Among 12 crystals that contain sulfur, we look for one whose volume per atom is 22.6 Å³, to within 0.5 Å³. Each candidate is calculated separately with SevenNet-0, using SevenNet 0.13.0. The following table shows the mean atomic mass for all candidates, taken as known.

```
candidate             mean atomic mass (u)
Ba3SiS (Pm-3m)                       94.43
SrPbS2 (R-3m)                        89.73
HgSO4 (Pmn2_1)                       49.44
Y4NbBi2SbS14 (C2/m)                  65.32
MgZn3Se2S2 (P3m1)                    55.31
Gd2SO2 (P-3m1)                       75.71
NaInS (P4/mmm)                       56.62
Hg2SeS (P-4m2)                      128.05
GaCdAsS (R3m)                        72.28
GaAgSeS (I2_12_12_1)                 72.16
Be3HgSeS3 (P3m1)                     50.35
Mg3Cd3SeS5 (Pmm2)                    54.12
```

For crystals that contain sulfur, earlier results suggest a simple trend: the mean atomic mass and the volume per atom tend to rise together, so a higher mean atomic mass mostly means a larger volume per atom. We let this trend guide the search. The first candidate is Y4NbBi2SbS14, and its volume per atom comes out as 24.5 Å³. That lies above the target, so we look for a lower mean atomic mass. The choice is NaInS, whose mean atomic mass is 56.62 u, and the result is 28.3 Å³. With NaInS, the value moved away from the target rather than towards it. The mean atomic mass alone does not settle the question, so the search continues. Since the value is too high, the next candidate should have a lower mean atomic mass. We take HgSO4, with 49.44 u, which gives 13.7 Å³. The last two results give a linear estimate. The target should lie at a mean atomic mass of about 53.82 u. Among those left, Mg3Cd3SeS5 is closest at 54.12 u. It yields 20.0 Å³. This is too low, so we turn to a crystal with a higher mean atomic mass: MgZn3Se2S2, whose mean atomic mass is 55.31 u. It gives 22.7 Å³. With this, the target of 22.6 Å³ is met, and the search among the crystals ends.